### LiGdSO (P4/nmm): setting the volume per atom by changing the biaxial strain in the (001) plane

The target is a volume per atom of 16.224 Å³ for LiGdSO (P4/nmm), with a tolerance of 0.020 Å³. The biaxial strain in the (001) plane is varied, and each setting is calculated with MACE-MPA-0 in MACE 0.3.16. Only the values -1, -0.5, 0, +0.5 and +1 % can be sampled in the calculations.

At 0 %, the first run gives 16.391 Å³.

The value is too high at this point. We moved to −0.5 %, since stretching a crystal usually gives it more volume. The new value is 16.287 Å³.

A straight line through the last two runs reaches the target at about −0.80 %. The nearest available setting is −1 %, which gives 16.184 Å³.

None of the available settings fits. The target of 16.224 Å³ lies between the results of the neighbouring settings −1 % and −0.5 %. Neither is close enough. The best is −1 %, which gives 16.184 Å³. By a straight line, the target would be reached at about −0.81 %.

All runs described above are listed below in the order they were made.

| strain (%) | volume per atom (Å³) |
|---|---|
| 0 | 16.391 |
| −0.5 | 16.287 |
| −1 | 16.184 |